Screening elemental crystals for a desired shear modulus

Calculations with PBE in VASP are made for one candidate after another, to find which of 9 elemental crystals has a shear modulus of 67.72 GPa within 8.00 GPa. The mean nearest-neighbour distance of every candidate is known from previous calculations and is tabulated as follows.

| candidate | structure | mean nearest-neighbour distance (Å) |
|---|---|---|
| Ir | fcc | 2.738 |
| Ge | Pm-3m | 2.711 |
| Hf | P6/mmm | 2.951 |
| Li | fcc | 3.053 |
| Ge | Ia-3 | 2.478 |
| C | diamond | 1.547 |
| Hf | fcc | 3.166 |
| Co | hcp | 2.475 |
| Si | diamond | 2.368 |

Within elemental crystals, earlier data show that crystals with a larger mean nearest-neighbour distance mostly have a lower shear modulus. This is used to direct the search.

First, C is calculated, giving 517.04 GPa. Since the result is too high, Hf (P6/mmm) is chosen next for its larger mean nearest-neighbour distance of 2.951 Å. The result is 61.17 GPa. The crystal therefore meets the requirement, and the search stops after two runs.